Searching among crystals that contain selenium for a given band gap

I wanted to find out which of 14 crystals that contain selenium had a band gap of 1.5 eV, within 0.1 eV. The candidates were calculated one at a time with PBE+D3(BJ) in SIESTA 5.4.2. All crystals had first been relaxed with PBEsol, and these structures were then used for the calculations. The table below gives the mean atomic mass of every candidate, which was known before the search.

```
candidate      structure  mean atomic mass (u)
La8SeS7O4             P1                 73.93
MgZn2Te2Se          Imm2                 81.54
RbSeCF3           P2_1/c                 38.91
Zn2CdSeS2           P3m1                 64.38
KNaSe       half-Heusler                 47.02
SrSe2C2N2           C2/c                 42.51
Mg3TeSeS            Imm2                 51.92
Zn5Se2S3             R3m                 58.10
ZnCdHg4Se6            Cm                121.16
MgCdSe2            I-42d                 73.66
Cd4Se3S            P-43m                 89.83
Bi2SeO2           I4/mmm                105.79
La8Se7SO4             P1                 88.01
La2Se2O           P2_1/c                 90.35
```

Earlier results for crystals that contain selenium showed that those with a higher mean atomic mass mostly had a smaller band gap, and this was used to guide the choice of candidates. For the first candidate, MgCdSe2, the band gap was 1.8 eV. Because the result was too high, the search turned to a higher mean atomic mass. MgZn2Te2Se, with a mean atomic mass of 81.54 u, gave 1.5 eV. This identified the crystal that had been sought, so no more candidates were checked.